In this exercise, the strain along [111] under uniaxial stress is varied until the band gap of Cs2SnI6 (Fm-3m) equals 0.974 eV within 0.005 eV. The values are calculated with GLLB-SC using GPAW. The geometries were not optimized anew: they had been relaxed beforehand with PBE. Runs may be carried out at -2, -1, 0, +1 and +2 %, and at no other settings.

Starting at 0 %, we obtain 1.001 eV.
The value exceeds the target, but one run does not tell us which way to proceed. We therefore try +1 %, which gives 1.022 eV.
From a linear estimate based on the last two runs, the target should be reached at about -1.3 %. The run at -1 %, the nearest possible setting, gives 0.971 eV.
This agrees with the target within the tolerance, and the search concludes.

The table that follows records each of the preceding runs, listed in the order in which they were carried out.

| strain (%) | band gap (eV) |
|---|---|
| 0 | 1.001 |
| 1 | 1.022 |
| -1 | 0.971 |